### Selecting from crystals of three elements by Debye temperature

We search 10 crystals of three elements for one with a Debye temperature of 401.7 K (to within 10.0 K), calculating candidates one by one with r2SCAN in VASP 6.6.1.

We start from the volume per atom of the candidates, as found in earlier calculations.

| candidate | structure | volume per atom (Å³) |
|---|---|---|
| Y3AlN4 | Pm | 15.7 |
| GaAl3N4 | Cm | 10.6 |
| Sr2CuO3 | Immm | 14.5 |
| Al3SbAs2 | P3m1 | 25.0 |
| YNiSb | half-Heusler | 21.2 |
| Mg4SiGe | P4/mmm | 21.2 |
| CaNb2O6 | Fm-3m | 13.9 |
| Al2SbAs | P-4m2 | 26.1 |
| Cd2SeS | R-3m | 21.7 |
| AlIn2P3 | I-4m2 | 23.8 |

Since earlier results for crystals of three elements mostly pair a larger volume per atom with a lower Debye temperature, we choose candidates accordingly.

We start with Cd2SeS, which gives 281.0 K. Since the value falls short, we try YNiSb, whose volume per atom is smaller at 21.2 Å³. It gives 350.9 K. The value is too low, and Y3AlN4, having a smaller volume per atom of 15.7 Å³, is therefore examined. It gives 405.5 K. This crystal is the one we were looking for, and the search ends here after three runs.